Question: at which biaxial strain in the (001) plane does the volume per atom of GaPt2Bi (Pmmn) reach 20.135 Å³, within 0.010 Å³? Calculations with PET-OMat-S in UPET 0.3.1 are used to find out. The available settings are -3, -2, -1 and 0 %, and no others can be run.

Run 1, at 0 %, yields 20.363 Å³.

Stretching a crystal usually gives it more volume. With the value too high, that points to -1 % as the next setting. Result: 20.283 Å³.

Straight-line estimate: -2.9 %. The run at -3 %, nearest to it, yields 20.131 Å³.

Target reached, and the search ends after three runs.

Below are the runs, in the order they were done.

| strain (%) | volume per atom (Å³) |
|---|---|
| 0 | 20.363 |
| -1 | 20.283 |
| -3 | 20.131 |